Setting the thickness of a film with (110) faces so that NiCu (CsCl type) has the required net spin moment per atom

The net spin moment per atom of NiCu (CsCl type) is to be brought to 0.183 μB, within 0.005 μB, by choosing the thickness of a film with (110) faces. Each run is a PBE calculation in Quantum ESPRESSO. The runs are restricted to 4, 6, 8 and 10 Å, and no other settings are available.

Starting at 10 Å, the calculation gives 0.142 μB.

Since the first run was already at an end of the range and came out too low, all remaining settings lie on one side. 8 Å is next and gives 0.157 μB.

Since the last step did not go far enough, 6 Å is tried next, giving 0.183 μB.

The result agrees with the target of 0.183 μB within the tolerance, so no further runs are needed.